We sought the pressure at which the density of Sb (Pm-3m) reaches 7.16 g/cm³, within 0.04 g/cm³, using r2SCAN calculations in GPAW 26.7.0. Within this study, runs can be made at 0, 2, 4, 6 and 8 GPa and at no other setting.

Starting from 0 GPa, we obtain 6.91 g/cm³. At this stage the result was too low. It is known that pressure raises the density, so 4 GPa was chosen next, giving 7.33 g/cm³. The linear estimate from the last two runs is about 2.4 GPa. Choosing the nearest setting, 2 GPa, gives 7.14 g/cm³. The result agrees with the target of 7.16 g/cm³ within the tolerance, so the search stopped here.